For H5C9SClO (P-1), the question was at which pressure its minimum direct gap would equal 1.35 eV, within 0.01 eV. It was answered with r2SCAN+D4 calculations run in the unnamed plane-wave code. Runs were possible only at 0, 0.5, 1 and 2 GPa.

The search began at 0 GPa, which gave 1.44 eV. The value from the first run, made at the edge of the available settings, was too high. This left settings on one side only. 0.5 GPa came next and gave 1.41 eV.

The step had been in the right direction but too short. A run at 2 GPa, further along, gave 1.34 eV. The result matched the target of 1.35 eV within the tolerance, and no further runs were made. Exactly 1.35 eV would have been reached at about 1.786 GPa, interpolating between the runs.

The runs described above are collected in the table below, in the order in which they were performed.

| pressure (GPa) | minimum direct gap (eV) |
|---|---|
| 0 | 1.44 |
| 0.5 | 1.41 |
| 2 | 1.34 |